**Looking through crystals of space group P6_3mc that contain sulfur for a suitable band gap**

There are 10 crystals of space group P6_3mc that contain sulfur to choose from, and the one wanted has a band gap of 1.16 eV, to within 0.06 eV. Its band gap is found by calculations with HSE06 in VASP 6.6.1, done for one candidate after another. A separate method, PBE+D3(BJ), was used to relax the crystal structures before these calculations were made. The mean atomic mass of each candidate is already known and is listed in the table below.

| candidate | mean atomic mass (u) |
|---|---|
| GaS | 50.9 |
| MoTeS | 85.2 |
| ReSeS | 99.1 |
| InS | 73.4 |
| MoSeS | 69.0 |
| AlS | 29.5 |
| HfS2 | 80.9 |
| WTeS | 114.5 |
| Al2SeS | 41.2 |
| In2SeS | 85.2 |

Earlier results for crystals of space group P6_3mc that contain sulfur show that those with a higher mean atomic mass mostly have a lower value of the band gap. This was used to guide the choice of candidates. AlS is calculated first, with a result of 2.16 eV. Since the result is above the target, a crystal with a higher mean atomic mass is chosen next. This is MoSeS, whose mean atomic mass is 69.0 u, and it gives 1.20 eV. This is within the tolerance of the target, so this crystal is the one that was looked for.